Adjusting biaxial strain in the (0001) plane to reach a target net spin moment per atom in ScFe2 (P6_3/mmc)

Target for this search: a net spin moment per atom of 0.823 μB for ScFe2 (P6_3/mmc), within 0.006 μB, set by choosing the biaxial strain in the (0001) plane. The runs are done with PBEsol in GPAW. We can run the calculations at -1, 0, +1 and +2 %, and at no other settings.

The search begins at 0 %, which gives 0.809 μB. That is too low, and one run does not show which way to go, so a second run follows at +2 %. It gives 0.864 μB. The results at 0 % and +2 % lie on either side of the target. A run at +1 %, between them, gives 0.838 μB. Neither 0 % nor +1 % is close enough, although these neighbouring settings give results on either side of 0.823 μB. Of the two, 0 % is closer, at 0.809 μB. A linear estimate between them reaches the target at roughly +0.5 %.